# Which of the crystals of space group R-3 has the wanted band gap?

We have 12 crystals of space group R-3 and want one with a band gap of 1.67 eV, within 0.10 eV. The band gap is calculated for one candidate at a time, with WC using FLEUR. The crystal structures were relaxed beforehand with r2SCAN, a different method from the one used for these values.

Each candidate's mean atomic mass is known in advance. The values are as follows.

| candidate | mean atomic mass (u) |
|---|---|
| HfZnO3 | 58 |
| CaTiO3 | 27 |
| CaSnO3 | 41 |
| LiSbO3 | 35 |
| RbAsF6 | 34 |
| GaInO3 | 47 |
| NaNbO3 | 33 |
| SrTiO3 | 37 |
| La3Ni2 | 107 |
| KNbO3 | 36 |
| LiBiO3 | 53 |
| LiNbO3 | 30 |

Among crystals of space group R-3, earlier results show a general pattern: where the mean atomic mass is higher, the band gap is mostly smaller. This helps guide the search.

The search starts with LiBiO3, which gives 1.32 eV.

Below the target: a lower mean atomic mass is needed, and GaInO3, at 47 u, gives 1.66 eV.

That is close enough to 1.67 eV, and the search ends with this crystal.